This search looks for the pressure that brings the Fermi velocity of YCu (CsCl type) to 5.913 ×10⁵ m/s. A deviation of up to 0.006 ×10⁵ m/s is accepted. All runs use PBEsol in VASP 6.6.1. The set of possible settings was limited to 0, 1, 2, 3 and 4 GPa.

At 0 GPa, the calculation yields 5.840 ×10⁵ m/s.

Since the first setting lies at one end of the range, a result that is too low leaves only one side open. The search moves to 2 GPa. This run gives 5.910 ×10⁵ m/s. The result is within the tolerance. No further runs are needed.